The aim was to find the share of In replaced by Ga at which the density of InSb (zinc blende) reached 5.336 g/cm³, within 0.004 g/cm³. Each run was a PET-OMat-S calculation in UPET. The settings open to the runs were limited to 0, 37.5, 62.5, 87.5 and 100 %.

A first run was made at 87.5 %, giving 5.307 g/cm³.

Since the result was too low and a single run did not show the direction, 62.5 % was tried next. The value there was 5.334 g/cm³.

This met the target within the tolerance. In all, two runs were made.